## Finding a target minimum direct gap among films that contain nitrogen

Which of these 9 films that contain nitrogen has a minimum direct gap of 1.095 eV, to within 0.060 eV? We find out by calculating candidates one after another with PBE in SIESTA 5.4.2. Earlier calculations give the following mean nearest-neighbour distance for each candidate.

| candidate | crystal structure | film | mean nearest-neighbour distance (Å) |
|---|---|---|---|
| GaN(10-10) | wurtzite | 11.0 Å | 1.920 |
| Y2ScAlN4(11-20) | – | 8 Å, Al at the surface | 2.020 |
| GaInN2(11-20) | – | 7 Å, Ga at the surface | 1.965 |
| BN(110) | zinc blende | 11.5 Å | 1.542 |
| Ga2AsN(11-20) | P3m1 | 7.3 Å | 2.072 |
| Ga2PN(11-20) | R3m | 7.1 Å | 2.049 |
| Si3N4(0001) | P6_3/m | 5.8 Å | 1.683 |
| InN(110) | zinc blende | 10.6 Å | 2.165 |
| YScN2(11-20) | – | 8 Å, Sc at the surface | 2.150 |

Earlier work on films that contain nitrogen gives a useful rule of thumb: larger mean nearest-neighbour distance, mostly smaller minimum direct gap. That is what steers the next pick.

For the first candidate, BN(110), the minimum direct gap is 2.893 eV. That is too high, so we move to a crystal with a larger mean nearest-neighbour distance: Ga2PN(11-20), at 2.049 Å. It gives 1.054 eV. The search is done, since this crystal is the match. Total: two runs.